The lattice parameter a of Ag2Au (C2/c) should come to 5.024 Å, within 0.006 Å. The question is which share of Ag replaced by Pt achieves this, and r2SCAN calculations in the unnamed plane-wave code settle it. Runs were possible at a fixed set of values, namely 0, 25, 50, 75 and 100 %.

The search begins at 50 %, which gives 4.987 Å. This falls short of the target. With only one run, the right direction is unknown. A second run at 25 % gives 4.996 Å. The last step went the right way, but not far enough. The next run goes further, to 0 %, and gives 5.024 Å. This meets the target closely enough, and the search ends.